We look for the biaxial strain in the (001) plane that brings the mean nearest-neighbour distance of GeSn3O8 (C2/m) to 1.974 Å (tolerance 0.001 Å), calculating with PBEsol in VASP. Keep in mind that runs are restricted to 0, +1, +2 and +3 %.

A first run at 0 % comes out at 1.968 Å.

The value so far is too low. Since stretching a crystal usually moves its atoms apart, the next setting to try is +1 %. It gives 1.974 Å.

That is within the tolerance, so the search stops here.